The aim of this search is the strain along [1-100] under uniaxial stress that brings the mean nearest-neighbour distance of HgCdTe2 (P3m1) to 2.8758 Å within 0.0007 Å. All runs use PBE in VASP 6.6.1. I have set up calculations at -1.2, 0, +1.2 and +2.4 % only. Settings between these values are not possible.

I started at 0 %, which gives 2.8737 Å. The value so far was too low. Since stretching a crystal usually moves its atoms apart, I moved to +2.4 %, on the side this points to, and obtained 2.8783 Å.

On a linear estimate through the last two runs, the target lies at about +1.1 %. I used +1.2 %, the nearest available, and obtained 2.8761 Å. With that, the target of 2.8758 Å is met within the tolerance, after three runs in total.